### A target volume per atom among crystals of four elements

This part records a search among 15 crystals of four elements for a volume per atom of 15.587 Å³, within 0.700 Å³. Each candidate was calculated on its own with WC in Quantum ESPRESSO. Each candidate is listed below with its mean atomic mass, known in advance.

```
candidate   structure  mean atomic mass (u)
ScAlInN3         P3m1                    38
Ga2InSbAs2       P3m1                    88
Sc2AlInN4        Cmmm                    36
YScCO          P6_3mc                    40
SrHfSb2Se2       P4mm                   111
MgPbSeS          P3m1                    86
TaFePb2O6      P4/mmm                    75
LiAgSnSb2       P-4m2                    95
Na2TaNbO6         R-3                    42
CaZr2PbO6        Pmm2                    53
AlCuAgPd        F-43m                    76
YNi2B2C        I4/mmm                    40
K2GePbO4           C2                    53
GeBiSbS4        I-4m2                    76
TiGeN2O            Cc                    33
```

I chose candidates using a trend from earlier results for crystals of four elements. Within this group, a higher mean atomic mass is mostly accompanied by a larger volume per atom.

The search began with MgPbSeS, which gave a volume per atom of 30.102 Å³.

To bring the value down, I turned to a crystal with a lower mean atomic mass. That was TiGeN2O, at 33 u, which gave 15.469 Å³.

The value is close enough to 15.587 Å³, so this crystal is the one I wanted, found after two runs.